# Dependence of the mean nearest-neighbour distance of SrSnO3 (cubic perovskite) on biaxial strain in the (111) plane

This section determines the biaxial strain in the (111) plane required for SrSnO3 (cubic perovskite) to reach a mean nearest-neighbour distance of 2.18 Å within 0.01 Å. All runs were performed in VASP 6.6.1 at the SG4 level. Calculations are available only at -1.5, 0, +1.5 and +3 %.

Starting at 0 % gave 2.20 Å.

Because stretching a crystal usually moves its atoms apart, a result that is too high indicates on which side the next setting lies. −1.5 % was therefore run, giving 2.18 Å.

This lies within the tolerance, and the search was completed.